## Choice of a crystal among crystals of space group R3m by elastic constant C12

Which of 10 crystals of space group R3m has an elastic constant C12 of 28 GPa, within 2 GPa? The elastic constant C12 is calculated with PET-OMAD-S in UPET 0.3.1, one candidate at a time.

Earlier calculations give the volume per atom of each candidate:

| candidate | volume per atom (Å³) |
|---|---|
| Al4TeSeC2 | 17.79 |
| HgSnTeS | 32.95 |
| HgPbAsBr | 35.14 |
| HfCdAu2Sn2 | 22.45 |
| GePb2C | 24.59 |
| CdRuBiP | 21.09 |
| CuGe4Te2Se3 | 21.78 |
| Zn6HgTe7 | 28.90 |
| GaBSbP | 18.88 |
| GeSnSeS | 22.79 |

The search is guided by a trend seen in earlier results for crystals of space group R3m: where the volume per atom is larger, the elastic constant C12 is mostly lower.

1. The search starts with GePb2C, which gives 37 GPa.
2. Since the value lies above the target, HgSnTeS is chosen next for its larger volume per atom of 32.95 Å³. It yields 27 GPa.

The result lies within the tolerance, so this crystal is the one sought. The search took two runs.